Among 16 crystals that contain lithium, the aim is a basal-plane lattice thermal conductivity at 300 K of 106 W/(m K) within 1 W/(m K). Candidates are calculated one after another with PET-MAD-S 1.6 in UPET 0.3.1. The mean atomic mass, already known, is listed for each candidate below.

```
candidate	structure	mean atomic mass (u)
LiBC	P6_3/mmc	9.9
LiGeBO4	I-4	22.1
BaLiBi	P-6m2	117.8
Li8SnO6	R-3	18.0
LiCoO2	R-3m	24.5
Li2SnN2	P-3m1	32.1
LiNbS2	P6_3/mmc	41.0
Li8PbO6	R-3	23.9
BaLiP	P-6m2	58.4
LiAlO2	P4_12_12	16.5
Li2HfN2	P-3m1	44.1
LiBO2	I-42d	12.4
LiAlGeO4	I-4	24.4
BaLiAs	P-6m2	73.1
Li8PtO6	R-3	23.1
Li2CN2	I4/mmm	10.8
```

In earlier results for crystals that contain lithium, those with a higher mean atomic mass were mostly the ones with a lower basal-plane lattice thermal conductivity at 300 K. This is used to pick the next candidate.

For BaLiAs, the first candidate, the result is 3 W/(m K).

With the value below the target, LiBC is tried next for its lower mean atomic mass of 9.9 u. The result is 106 W/(m K).

Since the result falls within the tolerance of the target, this crystal is the answer and the search ends.